At which strain along [0001] under uniaxial stress does the volume per atom of NbVBC (R3m) reach 10.60 Å³, within 0.01 Å³? I answered this with r2SCAN+rVV10 calculations in VASP. I have 0, +1, +2 and +3 % to choose from when setting up runs, and nothing in between.

The first run, at 0 %, gives 10.50 Å³.

The result so far is too low. Since stretching a crystal usually gives it more volume, I moved to +2 %, which gives 10.61 Å³.

This lies within the tolerance, which ends the search after two runs.

Interpolated between runs, 10.60 Å³ falls at roughly +1.82 %.